### Adjusting the share of Co replaced by Al to set the lattice parameter a of CoCu (R-3m)

Calculations at the EAM level in LAMMPS 22 Jul 2025 were used to locate the share of Co replaced by Al at which CoCu (R-3m) attains a lattice parameter a of 2.55 Å, to within 0.01 Å. Runs can be carried out only at 0, 6.25, 12.5 and 25 %, with no intermediate settings.

A first calculation at 6.25 % gives a value of 2.53 Å. This is too low, and since a single run does not show which direction to take, a second run was made at 12.5 %, giving 2.55 Å. The result lies close enough to 2.55 Å to fall within the tolerance, and no further runs are needed.